## ZnS (P6_3mc): finding the biaxial strain in the (0001) plane that gives the wanted density

Goal: a density of 3.811 g/cm³ for ZnS (P6_3mc), within 0.010 g/cm³, by adjusting the biaxial strain in the (0001) plane. Calculations: PBE, VASP 6.6.1. Runs are possible at 0, +1.2, +2.4 and +3.6 % and at no other settings.

The first run, at 0 %, gives 4.006 g/cm³. The result so far is too high. Since stretching a crystal usually lowers its density, I moved to +1.2 %, which gives 3.939 g/cm³. The linear estimate from the last two points is about +3.5 %. I ran the closest available setting, +3.6 %, and got 3.809 g/cm³. The target of 3.811 g/cm³ is met within the tolerance, and the search stops.